Searching crystals that contain gold for a target band gap

The goal is a band gap of 0.72 eV, within 0.04 eV, found among 8 crystals that contain gold. The band gap of each candidate is calculated in turn with PBEsol+U in VASP 6.6.1. Relaxation of the structures was done separately, with PBEsol. For guidance, here is the known mean atomic mass of each candidate.

| candidate | mean atomic mass (u) |
|---|---|
| Cu2AuCl3 (Cmc2_1) | 72 |
| InAuO (Cmme) | 109 |
| Gd2GaAu2Bi (P-6m2) | 165 |
| CuAuRe2O8 (I-4) | 63 |
| MgGaAu (P-62m) | 97 |
| CrAuO2 (C2/m) | 70 |
| NaAuRe2O8 (I-4) | 60 |
| Ag2AuCl3 (Cmcm) | 87 |

Among crystals that contain gold, a higher mean atomic mass has mostly gone with a smaller band gap in earlier results. That guides the choice here. Candidate one is Ag2AuCl3, which gives 0.16 eV. The last result sits below the target. Next comes CuAuRe2O8, with its lower mean atomic mass of 63 u, and it gives 1.10 eV. The linear estimate is a mean atomic mass of about 73 u. Cu2AuCl3, whose mean atomic mass is 72 u, comes nearest and gives 0.72 eV. That fits the target of 0.72 eV. The crystal is found after three runs.